In this example, the question is which of 13 crystals that contain nitrogen has a band gap of 2.682 eV, within 0.100 eV. We calculate the band gap for one candidate at a time, using LDA in CP2K. As a preparation step, all crystal structures were relaxed with PBE.

To guide the choice, the table below gives the known mean atomic mass for every candidate.

| candidate | mean atomic mass (u) |
|---|---|
| Sn3N4 (Fd-3m) | 59 |
| ScGa3N4 (Pm-3m) | 39 |
| MgGeN2 (Pna2_1) | 31 |
| Al3In4BN8 (Cm) | 41 |
| YSc6InN8 (C2/m) | 37 |
| ZnCdIN (R3m) | 80 |
| MoN (P6_3/mmc) | 55 |
| AlGa3In4AsN7 (Pm) | 54 |
| La4P3N (Pm-3m) | 83 |
| Mg2SiGeN4 (Pc) | 26 |
| Al2GaN3 (P-3m1) | 28 |
| Ga3InN4 (Cm) | 48 |
| YGa3N4 (C2/m) | 44 |

For crystals that contain nitrogen, earlier results show a common pattern: when the mean atomic mass is higher, the band gap is mostly smaller. Let's use that to pick candidates. Starting with AlGa3In4AsN7, the calculation yields 0.000 eV. Because the result is too low, we choose Mg2SiGeN4, whose mean atomic mass of 26 u is lower. Its result is 3.234 eV. A straight line through the last two results puts the target at a mean atomic mass of about 31 u. Among the crystals left, MgGeN2 comes nearest (31 u), and it gives 2.686 eV. This is the crystal we were looking for, so the search is finished.